Suppose we need Zn6Hg2SeS7 (P3m1) with a band gap of 1.886 eV, within 0.010 eV. Which biaxial strain in the (11-20) plane achieves this? Calculations with mBJ in VASP 6.6.1 will tell. Before these calculations, all structures were relaxed with a different method, PBE. Calculations are available only at the following settings: -2, -1, 0, +1 and +2 %.

To start, we try 0 %, which gives 1.958 eV. The value is too high, but one result does not show the direction. A second run at −2 % gives 2.002 eV. Reversing direction to +1 % gives 1.892 eV. Since this result is within the tolerance of the target, no further run is needed.